## Matching a desired band gap within crystals of space group Cm that contain phosphorus

The question is which of 13 crystals of space group Cm that contain phosphorus has a band gap of 1.310 eV, within 0.060 eV. Candidates were calculated one after another with LDA using GPAW 26.7.0. Relaxation of the crystal structures had been carried out with r2SCAN before these calculations. Known values of mean atomic mass for the candidates are given in the table.

```
candidate      mean atomic mass (u)
TaNbAsP                       94.94
Ca2As5P                       60.72
Al6AsP5                       32.64
AlB3P2N2                      18.67
GaAlP2                        39.66
Al2InSbP2                     58.75
AlGa2P3                       43.23
Al6SbAs3P2                    47.53
Al2InAsP2                     50.94
Al4GaB3P8                     28.62
AlGaIn3AsP4                   64.00
Al2InBiP2                     73.29
AlGa2In2As3P2                 68.28
```

Among crystals of space group Cm that contain phosphorus, a higher mean atomic mass has been found in earlier results to go mostly with a smaller band gap, and the choice of candidates was guided accordingly.

The search was begun with AlGaIn3AsP4, for which 0.677 eV was obtained. As the value fell short of the target, AlGa2P3, whose mean atomic mass is lower at 43.23 u, was calculated next and gave 1.526 eV. The two most recent results, joined by a straight line, point to a mean atomic mass of roughly 48.51 u. Al6SbAs3P2, with 47.53 u, is the nearest remaining candidate, and its calculation gave 1.034 eV. The search for a crystal with a target of 1.310 eV ended without success. It was inferred from the results and from the guiding rule that the mean atomic mass of such a crystal should lie between 43.23 u and 47.53 u. No untried candidate was available in this range, and the closest result recorded was AlGa2P3's, at 1.526 eV.